# Identifying, among crystals of three elements, a crystal with a given band gap

To find which of 14 crystals of three elements reaches a band gap of 6.1 eV to within 0.2 eV, candidates were calculated in turn using r2SCAN as implemented in the unnamed code.

The candidates are listed below together with their known mean atomic masses.

\begin{tabular}{lrr}
\hline
candidate & structure & mean atomic mass (u) \\
\hline
Ga3InAs4 & I-42m & 78.0 \\
Ca3CdF8 & Cmmm & 32.1 \\
B4As3N & P-43m & 35.3 \\
OsBF6 & R-3 & 39.4 \\
SrPtAs & P6\_3/mmc & 119.2 \\
GaAl3N4 & P-4m2 & 25.8 \\
MgBe2Te3 & P3m1 & 70.9 \\
NaCaI3 & cubic perovskite & 88.8 \\
ScAl7N8 & Cm & 21.6 \\
LuCuSe2 & R-3m & 99.1 \\
HfSiO4 & P-4m2 & 45.1 \\
LaCuTe2 & R-3m & 114.4 \\
KB3H8 & Cmcm & 6.6 \\
PtTeSe & P3m1 & 133.9 \\
\hline
\end{tabular}

Among crystals of three elements, a higher mean atomic mass has in earlier results mostly gone with a smaller band gap, which served as a guide in choosing the next candidate. For B4As3N, the first crystal calculated, the band gap is 0.3 eV. Since the value falls short of the target, the next candidate is KB3H8, whose mean atomic mass is lower at 6.6 u. Its result is 6.2 eV. This crystal is therefore the one that was sought, and the search ended there.